## Determination of the biaxial strain in the (10-10) plane at which Te (P3_121) attains a target strain normal to the plane

We searched for the biaxial strain in the (10-10) plane that brought the strain normal to the plane of Te (P3_121) to 2.014 %, within 0.200 %, using PBE calculations performed with GPAW. The grid of settings comprised -1.5, -0.75, +0.75 and +1.5 % only.

The initial setting was +0.75 %, giving −0.849 %. The result was too low. It is known that a crystal that is stretched in a plane usually gets thinner across it. The search therefore moved to −0.75 %, and this run gave 0.972 %. From the last two points, a linear estimate put the target at roughly −1.61 %. The closest setting, −1.5 %, was used next and gave 1.986 %. With this result inside the tolerance, the search ended.